At what pressure does SiO2 (rutile) reach a density of 4.241 g/cm³, within 0.006 g/cm³? Calculations with PBEsol in VASP can answer that, as follows. Of all the settings one might want, only 0, 2, 4 and 8 GPa can actually be computed.

At 0 GPa the result is 4.228 g/cm³.

Here it helps to recall that pressure raises the density. The value is currently too low, so the next run uses 4 GPa and gives 4.285 g/cm³.

The target lies between the results at 0 GPa and 4 GPa, so the next run is at 2 GPa, between the two. It gives 4.256 g/cm³.

Between the neighbouring settings 0 GPa and 2 GPa the result passes through 4.241 g/cm³, but neither run lands within tolerance, so no setting qualifies. The nearest is 0 GPa, giving 4.228 g/cm³. A linear estimate between the two places the target near 0.9 GPa.